Which of 9 boron vacancies in crystals that contain arsenic has a defect formation energy of 0.91 eV, to within 0.06 eV? To answer this, the defect formation energy is calculated for one candidate at a time, with PET-OMat-S in UPET.

Each candidate's outward shift of the neighbours, known from earlier work of this kind, is given in the table that follows.

```
candidate,crystal structure,defect,mean outward shift of neighbours (Å)
AlBAs2,P-4m2,"B vacancy, cell of 31 atoms",-0.02
B2SbAs,R3m,"B vacancy (next to 3 As and 1 Sb), cell of 27 atoms",0.01
GaB6As,C2,"B vacancy (site 11 of 12), cell of 31 atoms",-0.18
B2AsN,P-4m2,"B vacancy, cell of 31 atoms",0.37
BAs,–,"B vacancy, sheet, cell of 31 atoms",-0.14
Ga3BAs4,P3m1,"B vacancy, cell of 31 atoms",0.09
GaB5As6,Pmm2,"B vacancy (site 3 of 3), cell of 23 atoms",0.03
GaB2AsN2,Cm,"B vacancy (2-fold site), cell of 35 atoms",0.36
AlB5As6,Pm,"B vacancy (site 4 of 5), cell of 23 atoms",0.00
```

Earlier results for boron vacancies in crystals that contain arsenic show that those with a larger outward shift of the neighbours mostly have a lower defect formation energy. This guides the choice of the next candidate.

The first candidate is the B vacancy in B2AsN, whose defect formation energy comes out as -1.63 eV. The result is below the target. We therefore move to a smaller outward shift of the neighbours and take the B vacancy in BAs (-0.14 Å), which gives 1.30 eV. Assuming a straight line through the last two results gives an estimated outward shift of the neighbours of -0.07 Å. Of the candidates still open, the B vacancy in AlBAs2, with -0.02 Å, is closest. It gives 0.91 eV. This meets the target: the B vacancy in AlBAs2 gives 0.91 eV, found after three runs.